## Among crystals that contain hafnium: finding a crystal with a given maximum lasting d-shell moment

The task was to find a crystal with a maximum lasting d-shell moment of 0.04 μB, within 0.01 μB, among 10 crystals that contain hafnium. Calculations used PBEsol+DMFT in w2dynamics, one crystal after another. The geometries came from an earlier relaxation with r2SCAN. DMFT describes the paramagnet at 600 K. Each candidate had a maximum instantaneous d-shell moment from previous calculations. These values are listed below.

```
candidate      structure  max. instantaneous moment of a d shell (μB)
Hf2NbN              Cmmm                                        1.726
HfTa2NbN4           Pmm2                                        1.579
Zr3Hf4TiO4            Cm                                        1.489
HfNb2C3            P-3m1                                        1.651
HfPdSn      half-Heusler                                        0.812
HfAl2Ru            F-43m                                        1.466
Hf2FeNiO6             R3                                        3.869
HfNbSi              Ima2                                        1.739
Hf2TiN              Cmmm                                        1.588
Hf2Ni             I4/mcm                                        1.043
```

We relied on a trend seen in crystals that contain hafnium. Where the maximum instantaneous d-shell moment was larger, the maximum lasting d-shell moment was mostly larger too. The next candidate was picked on that basis.

We started with Hf2NbN. It gave 0.12 μB. Above the target. A crystal with a smaller maximum instantaneous d-shell moment was needed. We took HfNb2C3 (1.651 μB), which gave 0.07 μB. That was too high. So a crystal with a smaller maximum instantaneous d-shell moment came next: Hf2TiN, with 1.588 μB. It gave 0.18 μB. The result for Hf2TiN moved away from the target. This went against the rule of thumb. So maximum instantaneous d-shell moment was not all that counted. The search went on. Result above target. Next candidate Zr3Hf4TiO4, whose maximum instantaneous d-shell moment of 1.489 μB is smaller. It gives 0.08 μB. Too high. The next candidate needed a smaller maximum instantaneous d-shell moment. HfAl2Ru had 1.466 μB and gave 0.04 μB. The crystal matched the target. We stopped here.